Goal of this search: a lattice parameter c of 5.97 Å for HfSe2 (CdI2 type), with a tolerance of 0.01 Å. The setting varied is share of Hf replaced by Ti. Calculations use rev-vdW-DF2 in VASP 6.6.1. For this search, the available settings are 0, 25, 50, 75 and 100 %. Values in between cannot be calculated.

The search begins at 25 %, with a result of 6.12 Å. Too high, then. With one run, the direction is not yet clear. We try 75 % next and get 6.02 Å. Next comes a linear estimate. The last two runs point to about 100 %. At 100 %, the closest setting, the result is 5.97 Å. Close enough. The target of 5.97 Å is reached, and the search ends after three runs.